The aim was to find, among 11 films with (11-20) faces, a crystal with an electron affinity of 2.77 eV within 0.06 eV. Calculations used PBEsol in VASP, one candidate after another.

Earlier calculations provide the band gap for all candidates. The table lists them.

| candidate | crystal structure | film | band gap (eV) |
|---|---|---|---|
| Cs2SnF6(11-20) | P-3m1 | 12.6 Å | 5.163 |
| Zn2Cd3Se2S3(11-20) | R3m | 8.1 Å | 1.728 |
| Hg2AsI(11-20) | R3m | 4.5 Å | 1.982 |
| Ga4InAs2P3(11-20) | R3m | 7.9 Å | 1.073 |
| AlInSbP(11-20) | P3m1 | 8.5 Å | 1.294 |
| GeSnPCl(11-20) | R3m | 7.8 Å | 0.431 |
| Cd5Te4S(11-20) | R3m | 9.0 Å | 1.396 |
| YCuSO(11-20) | R3m | 11.4 Å | 1.517 |
| In3Sb2As(11-20) | P3m1 | 6.8 Å | 0.215 |
| Mg3Te2S(11-20) | P-3m1 | 8.0 Å | 1.160 |
| GaInAsN(11-20) | P3m1 | 3.6 Å | 1.375 |

We guided the choice by a trend seen in earlier results for films with (11-20) faces. Those with a larger band gap mostly show a smaller electron affinity. For Ga4InAs2P3(11-20), the first candidate, the electron affinity is 4.10 eV. The value is too high. The next candidate, Hg2AsI(11-20), has a larger band gap of 1.982 eV and gives 3.66 eV. To lower the result, we chose Cs2SnF6(11-20), whose band gap is larger (5.163 eV). This gives 2.78 eV. This crystal meets the target of 2.77 eV, and the search ends.